The task is to find a crystal with a Young's modulus of 208 GPa, within 6 GPa, among 10 crystals with the zinc-blende structure. The Young's modulus of each candidate is computed separately with MACE-MPA-0 in MACE. Values of mean nearest-neighbour distance for the candidates, known from earlier calculations, are given in the table.

\begin{tabular}{lr}
\hline
candidate & mean nearest-neighbour distance (Å) \\
\hline
HfN & 2.10 \\
MgSe & 2.60 \\
MgS & 2.47 \\
CdSe & 2.70 \\
AlSb & 2.69 \\
BSb & 2.30 \\
BeSe & 2.26 \\
BAs & 2.08 \\
ZrC & 2.20 \\
HgO & 2.30 \\
\hline
\end{tabular}

For crystals with the zinc-blende structure, earlier results indicate that the Young's modulus is mostly lower where the mean nearest-neighbour distance is larger. The choice of candidates follows this trend.

We begin with HfN and obtain 186 GPa. The result is below target, so a smaller mean nearest-neighbour distance is called for. BAs has 2.08 Å and comes out at 206 GPa. The result meets the target of 208 GPa, so this is the crystal that was looked for.